Among 16 crystals of space group I4/mcm, one with a maximum zone-centre phonon frequency without LO shift of 809.06 cm⁻¹ is sought. The tolerance is 30.00 cm⁻¹. Calculations run one by one with the unnamed plane-wave code and PBEsol. The following table shows the volume per atom for each candidate. The values come from earlier calculations.

```
candidate  volume per atom (Å³)
RbInS2                    26.65
CsInS2                    29.25
InSe                      26.42
Al5Cu                     16.12
CoSn2                     17.74
SrTiO3                    11.76
FeBi2                     22.19
Zr2Ni                     17.69
InS                       24.11
Hf2Ni                     17.26
SrB2C2                    11.60
Ti2Ni                     14.36
Th2Au                     26.76
CuAg2                     15.33
Al5Ru                     16.39
Al5Co                     15.24
```

Among crystals of space group I4/mcm, a larger volume per atom mostly goes with a lower maximum zone-centre phonon frequency without LO shift. This rule comes from earlier results. It is used to pick the next candidate.

Candidate one is RbInS2. The calculated value is 330.05 cm⁻¹. The target is higher. Hence Hf2Ni is tried, whose volume per atom is smaller at 17.26 Å³. Its value is 224.78 cm⁻¹. The result for Hf2Ni moved away from the target. This runs against the rule of thumb. So the volume per atom is not all that counts. The search goes on. A result that is too low calls for a smaller volume per atom. The candidate SrB2C2 has 11.60 Å³. It yields 1258.54 cm⁻¹. The last two results, joined by a straight line, suggest a volume per atom of about 14.06 Å³. Among those left, Ti2Ni (14.36 Å³) is closest, and it gives 300.46 cm⁻¹. The linear estimate from the last two results is a volume per atom of roughly 12.89 Å³. SrTiO3, with 11.76 Å³, is the closest of those left, and its result is 820.47 cm⁻¹. This crystal meets the target of 809.06 cm⁻¹. The search ends here.